Using PBEsol in VASP, I looked for the strain along [0001] under uniaxial stress at which the volume per atom of Sc3In2N5 (R-3m) equals 11.51 Å³ to within 0.01 Å³. I could only run the calculations at -3.6, -2.4, -1.2 and 0 %, so the answer has to come from those settings.

At 0 %, the result is 11.75 Å³. So far the value was too high. It is well established that stretching a crystal usually gives it more volume, so the next setting to try was -2.4 %, and it gave 11.58 Å³. Fitting a straight line to the last two runs points to about -3.4 %. The nearest setting, -3.6 %, gives 11.51 Å³. This falls within the tolerance, and I stopped there.